We want to find, among 11 crystals of space group P4mm, a crystal with a refractive index of 2.406, allowing 0.020 either way. The refractive index is calculated one candidate after another with PBEsol in VASP. Earlier calculations give the band gap of each candidate, as listed in the table below.

```
candidate  band gap (eV)
Ti2SnPbO6           0.82
ZrSnPb2O6           2.32
CsTlICl             2.46
SrHfO3              3.69
ZrHfPb2O6           2.15
BaSrTi2O6           1.78
MgZnO2              1.82
Sr2H2BrCl           3.67
Ac2BrClO2           4.11
NaTi2BiO6           2.37
WSO6                1.34
```

Earlier results for crystals of space group P4mm show that band gap and refractive index mostly move in opposite directions, so that a larger band gap tends to go with a smaller value of refractive index. We use this to guide the choice among the candidates.

1. We start with BaSrTi2O6, for which the calculation gives 2.516.
2. We are above the target and therefore move to a larger band gap. For ZrHfPb2O6, at 2.15 eV, we find 2.483.
3. Since the result is too high, we choose CsTlICl, whose band gap of 2.46 eV is larger. The calculation gives 1.961.
4. A linear estimate from the last two points places the target at a band gap of roughly 2.20 eV. We therefore take ZrSnPb2O6 (2.32 eV), the nearest of those left, and obtain 2.466.
5. The value lies above the target, so the next candidate should have a larger band gap. We take NaTi2BiO6, with 2.37 eV, and obtain 2.417.

This crystal is therefore the one we were looking for.